Screening crystals of space group I4/mcm for a given mean nearest-neighbour distance

The aim is to find which of 14 crystals of space group I4/mcm has a mean nearest-neighbour distance of 2.9117 Å, within 0.0300 Å. The mean nearest-neighbour distance is calculated with rev-vdW-DF2 in CP2K, one candidate at a time. The following table gives the known mean atomic mass of every candidate.

```
candidate  mean atomic mass (u)
TiV4Si3                   41.99
AlTlSe2                   97.33
WAs2                     111.23
WSb2                     142.45
In2Ag                    112.50
TlSe                     141.68
NbV4Si3                   47.62
SrTiO3                    36.70
InSe                      96.90
HfV4Si3                   58.31
WP2                       81.93
WBi2                     200.60
SiO2                      20.03
TlS                      118.22
```

The choice is guided by earlier results for crystals of space group I4/mcm, in which a higher mean atomic mass was mostly accompanied by a larger mean nearest-neighbour distance. The search begins with InSe, and the calculation gives 2.8563 Å. Since the result is below the target, a crystal with a higher mean atomic mass is chosen next. This is WAs2, whose mean atomic mass is 111.23 u, and its result is 2.6006 Å. The value for WAs2 runs against the expected trend and lies further from the target. Other factors besides the mean atomic mass play a part, and the search continues. Because the last result is too low, the search moves to a crystal with a higher mean atomic mass, namely WSb2 (142.45 u). The result is 2.9098 Å. That result is within the tolerance, so this is the crystal that was sought.